Among 13 crystals that contain aluminium, find one with a minimum direct gap of 0.75 eV (tolerance 0.10 eV). Calculations: LDA in CP2K 2026.2, one candidate per run. Here are the candidates with their volume per atom, taken from earlier calculations:

```
candidate          volume per atom (Å³)
Al2GaIn2P5 (Cm)                    21.7
Al2GaAsP2 (P3m1)                   20.7
ScAlInN3 (Imm2)                    10.5
Al3In2BN6 (Cm)                     10.9
AlGaInAs3 (Cm)                     23.9
Y2ScAlO6 (P-6m2)                   12.1
AlSbTeSe2 (R3m)                    25.0
Al2InSb3 (Imm2)                    30.0
ScAl2In2N5 (R3m)                   12.9
ZrAl2PbO6 (I-42m)                  10.0
ScAl3N4 (Cm)                       11.0
AlGaIn2N4 (Pmm2)                   12.7
AlGa6Sb7 (Imm2)                    27.9
```

The choice uses a trend from earlier results for crystals that contain aluminium: where the volume per atom is larger, the minimum direct gap is mostly smaller.

First up: Y2ScAlO6, giving 3.07 eV. Since the value is too high, the next candidate is AlGa6Sb7, whose volume per atom is larger (27.9 Å³). Result: 0.31 eV. Joining the last two results by a straight line, the target falls at a volume per atom of about 25.4 Å³. Next is AlSbTeSe2, at 25.0 Å³: 0.47 eV. A linear estimate from the last two points gives a volume per atom of about 19.9 Å³. Al2GaAsP2 (20.7 Å³) is nearest and gives 1.55 eV. Linear estimate: the target sits at a volume per atom near 23.9 Å³. Of the remaining candidates, AlGaInAs3 (23.9 Å³) is closest, giving 0.54 eV. A straight line through the last two results puts the target at a volume per atom of about 23.2 Å³. Closest among those left is Al2GaIn2P5 (21.7 Å³), which gives 1.55 eV. Short answer: no hit. If the results so far and the search rule hold, the wanted crystal should have its volume per atom between 21.7 Å³ and 23.9 Å³, and the untried candidates all lie outside that range. Closest result: AlGaInAs3 with 0.54 eV.